**Finding the share of Al replaced by In that gives AlN (wurtzite) a chosen lattice parameter c**

At which share of Al replaced by In does the lattice parameter c of AlN (wurtzite) come to 5.7360 Å, within 0.0400 Å? The following runs with PBEsol in VASP settle this. The available settings are 0, 25, 50, 75 and 100 %. Calculations at any other setting cannot be requested.

The first run, at 25 %, gives 5.2074 Å.

That falls short of the target. To learn which way to move, we run a second calculation at 75 % and obtain 5.5640 Å.

A linear estimate based on the last two runs points to about 99 %. At 100 %, the closest setting available, we obtain 5.7159 Å.

Since this is close enough to 5.7360 Å, within the tolerance, no further runs are needed. The search took three runs in total.